The aim is to find which of 10 films that contain sulfur has an electron affinity of 1.266 eV, within 0.100 eV. The electron affinity is calculated for one candidate at a time with HSE06@PBE in GPAW. The crystal structures had been relaxed with r2SCAN before these calculations.

Earlier calculations provide the band gap for all candidates, as listed below.

| candidate | crystal structure | film | band gap (eV) |
|---|---|---|---|
| TlS(101) | I4/mcm | 5.1 Å | 2.203 |
| Ca3SeS2(11-20) | P-6m2 | 6.0 Å | 2.699 |
| ZnHgS2(11-20) | R3m | 5.9 Å | 2.534 |
| MgBeHgS3(11-20) | P3m1 | 3.9 Å | 3.492 |
| KCSN(010) | Pbcm | 13.1 Å | 5.344 |
| ZnHgSeS(11-20) | P3m1 | 4.1 Å | 3.028 |
| GaInS3(11-20) | R3c | 9.5 Å | 2.008 |
| MgPbS2(010) | Pmmn | 17.1 Å | 2.078 |
| MgCdS2(11-20) | P3m1 | 4.1 Å | 3.907 |
| PtS(101) | P4_2/mmc | 12.1 Å | 1.359 |

Among films that contain sulfur, a larger band gap has mostly gone together with a smaller electron affinity in earlier results, and the choice was made accordingly. ZnHgSeS(11-20) is calculated first. Its electron affinity is 3.628 eV. The value is above the target, and KCSN(010), with a larger band gap of 5.344 eV, is tried next. It gives 1.311 eV. The search ends here, as this crystal fits the target. In total, two runs were made.